## Selecting a crystal with a prescribed density from crystals that contain nitrogen

The search covers 10 crystals that contain nitrogen and seeks a density of 10.967 g/cm³, within 0.300 g/cm³. The density of each candidate is calculated separately with PET-OMat-S in UPET. The mean atomic mass of each candidate is already known and is listed below.

```
candidate         mean atomic mass (u)
Ge3Sn3N8 (C2)                    49.01
RuWN2 (P3m1)                     78.23
ZnBeGe2N4 (I-4)                  34.46
VWN2 (Pmma)                      65.70
SiN (Pnnm)                       21.05
HfMoN2 (P-6)                     75.61
Zn2SiGeN4 (Pc)                   35.94
AlGaIn2N4 (Cm)                   47.80
BaNa2IN (P4/mmm)                 64.84
HfNb2MoN4 (P2/m)                 64.53
```

Earlier results for crystals that contain nitrogen show that those with a higher mean atomic mass mostly have a higher density. This guides the choice of candidates.

The search starts with AlGaIn2N4, whose density comes out as 5.846 g/cm³. This result is too low, so the next candidate has a higher mean atomic mass: RuWN2, with 78.23 u. It gives 11.258 g/cm³. This is the crystal that was looked for, and the search ends.